Biaxial strain in the (110) plane and the density of CdSe (zinc blende)

The aim was to find the biaxial strain in the (110) plane that brings the density of CdSe (zinc blende) to 5.508 g/cm³, within 0.007 g/cm³. I calculated it with AM05 in VASP. Calculations are possible at 0, +0.8, +1.6 and +2.4 % only, and at no other setting.

At 0 %, the first run gives 5.556 g/cm³. The current value is too high. From physics, stretching a crystal usually lowers its density. The next setting is therefore +0.8 %, and there the value is 5.509 g/cm³. The result meets the target of 5.508 g/cm³ within the tolerance, so the search ends after two runs.